Among 10 films that contain oxygen, which one has an electron affinity of 3.093 eV, within 0.080 eV? To answer this, we calculate the electron affinity with r2SCAN in the unnamed code, one candidate after another. The table below gives the band gap of each candidate, taken from earlier calculations.

| candidate | crystal structure | film | band gap (eV) |
|---|---|---|---|
| Nb2Cu3O8(001) | P-1 | 5.8 Å | 0.50 |
| Li3SbO4(100) | I4/mmm | 8.3 Å | 2.75 |
| AlAgO2(10-10) | P6_3/mmc | 12.5 Å | 1.50 |
| ThGeO4(001) | I4_1/a | 8.6 Å | 4.52 |
| Al2In2S5O(100) | C2 | 9.1 Å | 1.34 |
| Ba3IrO6(010) | – | 12 Å, O at the surface | 0.46 |
| Cu2O(311) | Pn-3m | 3.8 Å | 0.64 |
| KSbO3(10-11) | R-3 | 4.5 Å | 3.18 |
| BaNiO3(11-20) | P6_3mc | 11.2 Å | 1.10 |
| TiO2(001) | I4_1/amd | 14.3 Å | 1.78 |

Earlier results for films that contain oxygen show a pattern. Those with a larger band gap mostly have a smaller electron affinity. This guides the choice of candidates.

The first candidate is ThGeO4(001). Its electron affinity comes out as 2.517 eV. The result lies below the target. We therefore turn to a crystal with a smaller band gap: KSbO3(10-11), at 3.18 eV. Its value is 2.748 eV. On a linear estimate, the target corresponds to a band gap of about 1.18 eV. The nearest remaining candidate is BaNiO3(11-20), with a band gap of 1.10 eV. It yields 3.921 eV. A straight line through the two latest results suggests a band gap of about 2.57 eV. Since Li3SbO4(100) lies nearest, at 2.75 eV, it is calculated next. The value is 3.492 eV. This search closes without a result after four runs. Its guiding rule and the values found so far point to a band gap above 2.75 eV and below 3.18 eV. No candidate left untried lies in that window. The best approach was 2.748 eV, for KSbO3(10-11).